Screening crystals that contain tin for a target band gap

Which of 10 crystals that contain tin has a band gap of 0.82 eV, to within 0.07 eV? To answer this, the band gap is calculated candidate by candidate with AM05, using Quantum ESPRESSO. The structures used here were not relaxed in the present calculations but had previously been relaxed with PBE. The following table lists the mean atomic mass of each candidate, which is already known.

```
candidate           mean atomic mass (u)
Sn3N4 (P6_3/m)                        59
ScCuSn2O6 (R3)                        44
In5PdSn2 (Pmm2)                      115
SiGe3Sn4 (P3m1)                       90
SnPbO3 (P4mm)                         75
HfCd4SnO8 (P2/m)                      62
BaSn2PbO6 (P4/mmm)                    68
BaTi2SnO6 (Pmm2)                      45
Si2Ge3SnN8 (Pm)                       36
Ta2Sn (P6_3/mmc)                     160
```

In earlier results for crystals that contain tin, those with a higher mean atomic mass have mostly shown a smaller band gap, and the selection of candidates relies on this.

The calculation for BaSn2PbO6, the first candidate, yields 0.57 eV. Since the result lies below the target, we turn to a crystal with a lower mean atomic mass, namely HfCd4SnO8 at 62 u. It gives 0.78 eV. This lies within the tolerance around the target of 0.82 eV, so this crystal is the one sought, found after two runs.